This search finds the pressure for which the lattice parameter a of CoNi2RuSi8 (R-3m) equals 3.78 Å within 0.01 Å. Calculations: HSE06, the unnamed code. The available settings are 0, 3, 6, 9 and 12 GPa. No other settings can be run.

First run: 6 GPa, giving 3.76 Å.

Because pressure usually shortens the lattice parameters, a result that is too low calls for a move toward 0 GPa. That run gives 3.80 Å.

A linear estimate from the last two runs points to about 3.0 GPa. We run the nearest setting, 3 GPa, and get 3.78 Å.

That matches 3.78 Å within the tolerance, and the search is done.